## Selecting one of the crystals that contain boron by its minimum direct gap

Among 13 crystals that contain boron, one was sought whose minimum direct gap came to 0.97 eV, to within 0.10 eV. The candidates were calculated one by one with PBE, using CP2K 2026.2. The crystal structures had been relaxed beforehand with PBEsol. Already known for all candidates was the mean atomic mass, as shown in the following table.

| candidate | structure | mean atomic mass (u) |
|---|---|---|
| B6PN5 | P31m | 13.82 |
| AgBF4 | Cmcm | 32.45 |
| AlBP2 | P3m1 | 24.93 |
| Ca3BN3 | P4/mmm | 24.72 |
| BP | wurtzite | 20.89 |
| ScB3N4 | Cm | 16.68 |
| Ag4BN2Cl | P4/mmm | 63.22 |
| NbBO4 | I4_1/amd | 27.95 |
| InBN2 | R3m | 38.41 |
| Sc5B2N7 | C2/m | 24.60 |
| AlGaB2N4 | P3m1 | 21.79 |
| Li4BN2Cl | P4/mmm | 12.75 |
| AlB2Sb3 | I-4m2 | 68.98 |

For crystals that contain boron, earlier work had found that the minimum direct gap tended to be smaller when the mean atomic mass was higher. This served as a guide in choosing candidates. The first candidate was AlBP2, whose minimum direct gap came out at 1.28 eV. Since the result was too high, the search moved to NbBO4, a crystal with a higher mean atomic mass of 27.95 u. Its value was 2.70 eV. The result for NbBO4 moved away from the target, against the rule of thumb, so the mean atomic mass was not all that counted. The search went on. As the value was above the target, Ag4BN2Cl was calculated next, having a higher mean atomic mass, 63.22 u. It gave 0.29 eV. As the value was below the target, InBN2 was calculated next, having a lower mean atomic mass, 38.41 u. It gave 0.88 eV. This crystal matched the target, and the search was complete after four runs.